Which share of In replaced by Pb gives In4As3P (Amm2) a lattice parameter b of 8.542 Å, to within 0.009 Å? Runs with PBEsol in VASP 6.6.1 settle the question. You can run the calculation only at 0, 6.25, 12.5 and 25 %.

At 12.5 %, the first calculation yields 8.588 Å. This lies too high. To learn which way the value moves, a second run at 25 % follows, giving 8.718 Å. A linear estimate from the last two runs points to about 8.1 %. You take the closest setting, 6.25 %, and get 8.584 Å. A straight line through the two latest points meets the target at roughly 0.4 %. At 0 %, the nearest setting, the result is 8.546 Å. That meets the target within the tolerance. The search ends here, after four runs.